Our question concerns ScAuSe2 (P3m1): what biaxial strain in the (11-20) plane brings its volume per atom to 24.28 Å³, give or take 0.05 Å³? To find out, we run PBEsol calculations in VASP 6.6.1. Keep in mind that runs are available only at -1.2, 0, +1.2 and +2.4 %, so the answer has to be one of these values.

We begin with a run at 0 %, which gives 24.55 Å³. Our current result is too high, and we know that stretching a crystal usually gives it more volume. This tells us which side of the range to search, and the next run, with -1.2 %, gives 24.25 Å³. That is close enough to the target of 24.28 Å³, and the search stops after two runs.